Volume per atom of MoSeS (P-6m2) as a function of biaxial strain in the (0001) plane

We want the biaxial strain in the (0001) plane at which MoSeS (P-6m2) has a volume per atom of 18.24 Å³, with a tolerance of 0.03 Å³. Each run is a PBE+D3(BJ) calculation in VASP 6.6.1. For this question, the set of allowed settings is fixed: -0.75, 0, +0.75 and +1.5 %.

At 0 %, the first run gives 18.45 Å³. At this point the result is too high. It is known that stretching a crystal usually gives it more volume. Applying this, the next setting is −0.75 %, and the run gives 18.22 Å³.

This is within the tolerance, so the search ends. If we interpolate between the runs, the setting for exactly 18.24 Å³ is about −0.685 %.